At which pressure does the density of SiSnSbN (P3m1) come to 5.42 g/cm³, within 0.04 g/cm³? This is determined here with LDA calculations carried out in CP2K. Only the settings 0, 2, 4 and 6 GPa are available for the runs.

As a starting point, a run at 0 GPa yields 4.87 g/cm³.

So far the value is too low. Since pressure raises the density, the next setting should lie on the side that corrects this, and 2 GPa was chosen. It gave 5.20 g/cm³.

Drawing a straight line through the last two runs places the target near 3.3 GPa. The closest setting that can be used is 4 GPa, and there the result is 5.44 g/cm³.

This is within the tolerance, and the search ends here after three runs.